# Searching crystals of four elements for a target mean nearest-neighbour distance

The goal is a mean nearest-neighbour distance of 2.62 Å, within 0.03 Å, among 9 crystals of four elements. We calculate candidates one by one with PET-OMat-S in UPET 0.3.1.

We start from the mean atomic mass, already known for all candidates:

```json
[
  {"candidate": "Li2Mn3CuO8", "structure": "R-3m", "mean atomic mass (u)": 26},
  {"candidate": "ScAl2GaN4", "structure": "I-4", "mean atomic mass (u)": 28},
  {"candidate": "Sr2VSbO6", "structure": "Fm-3m", "mean atomic mass (u)": 44},
  {"candidate": "CoNiSiGe", "structure": "Pm", "mean atomic mass (u)": 55},
  {"candidate": "Zn4Cu2AuPt", "structure": "Pmmm", "mean atomic mass (u)": 98},
  {"candidate": "AlGaInAs3", "structure": "Pmm2", "mean atomic mass (u)": 73},
  {"candidate": "NaLiBi2Te4", "structure": "I-4m2", "mean atomic mass (u)": 120},
  {"candidate": "Sc4InB2N7", "structure": "Cm", "mean atomic mass (u)": 30},
  {"candidate": "Ti2Ag2SiGe", "structure": "Pmn2_1", "mean atomic mass (u)": 69}
]
```

Among crystals of four elements, a higher mean atomic mass mostly goes with a larger mean nearest-neighbour distance, according to earlier results. This guides which candidate we try.

The first candidate is Li2Mn3CuO8, and its mean nearest-neighbour distance comes out as 1.95 Å.

The value falls short, and AlGaInAs3 (mean atomic mass 73 u, which is higher) comes next, giving 2.53 Å.

Too low, so we pick Zn4Cu2AuPt, with a higher mean atomic mass of 98 u, and get 2.66 Å.

After three runs, no remaining candidate has a mean atomic mass between 73 u and 98 u, which is where the results and the search rule put the wanted crystal. The closest result comes from Zn4Cu2AuPt, with 2.66 Å.